Which biaxial strain in the (0001) plane gives Ge2Sb2Te5 (P-3m1) a mean nearest-neighbour distance of 2.969 Å, within 0.002 Å? Runs with rev-vdW-DF2 in VASP settle the question. Calculations are available only at the following settings: -4.5, -3, -1.5 and 0 %.

The search begins at 0 %, with a result of 3.002 Å. Because stretching a crystal usually moves its atoms apart and the value so far is too high, -3 % is the setting to try next. It gives 2.969 Å. With this value inside the tolerance, the search is complete after two runs.